# The pressure at which Al4O5 (Cmcm) reaches the mean nearest-neighbour distance I was after

At which pressure does the mean nearest-neighbour distance of Al4O5 (Cmcm) come to 1.807 Å, within 0.001 Å? I tried to answer this with PBEsol calculations in the unnamed code. I could only run the calculations at 0, 2.5, 5, 7.5 and 10 GPa, so the answer has to come from those settings.

I started at 2.5 GPa and got 1.818 Å. So far the value was too high. It is well established that pressure usually brings the atoms closer together, so the next setting to try was 5 GPa, and it gave 1.812 Å. A straight line through the last two runs reaches the target at about 7.1 GPa. The nearest setting available is 7.5 GPa, and it gives 1.807 Å. That is close enough to the target of 1.807 Å, so the search ends after three runs.